Target: an effective electron mass of 3.095 mₑ within 0.030 mₑ, among 13 crystals of three elements. Each candidate is calculated in turn with GLLB-SC in GPAW. Crystal structures relaxed with LDA before these calculations. Earlier calculations give the band gap of each candidate:

```
candidate     structure  band gap (eV)
Cs2ZrF6           P-3m1          11.28
Ge2SiN4          P2_1/m           4.93
Si2CO6               C2          10.33
MgZnSe2             R3m           3.10
ZrPtGe     half-Heusler           1.61
Zn4SeS3            P3m1           3.11
GaInO3         P6_3/mmc           3.82
GaPO4            P3_121           8.21
Si3Ge3N8             C2           4.96
Zn2TeSe            P3m1           1.22
ZnHgS2             P3m1           1.09
KMgSb            P4/nmm           2.82
ScAl5N6              R3           6.41
```

Previous results for crystals of three elements mostly pair a larger band gap with a larger effective electron mass, and candidates are chosen accordingly. Starting with MgZnSe2: effective electron mass 0.167 mₑ. Since the target is undershot, the next candidate is Si2CO6, whose band gap is larger at 10.33 eV, and it returns 0.555 mₑ. Since the result falls short, the next pick has a larger band gap: Cs2ZrF6 at 11.28 eV, yielding 3.094 mₑ. This crystal is the one looked for, and the search ends here.